For MgZnO2 (P3m1), runs with HSE06@PBE in GPAW 26.7.0 were used to locate the thickness of a film with (11-20) faces that gives an electron affinity of 3.442 eV ± 0.010 eV. The geometries used here were obtained from an earlier relaxation with PBE. The search is restricted to the computed settings, namely 4.9, 6.6, 8.2 and 9.9 Å.

A first calculation at 9.9 Å gives 3.506 eV. The search began at the end of the range of settings. That result exceeded the target, which leaves settings in only one direction. Accordingly, 8.2 Å followed, with a result of 3.442 eV. This is within the tolerance, and the search ends here.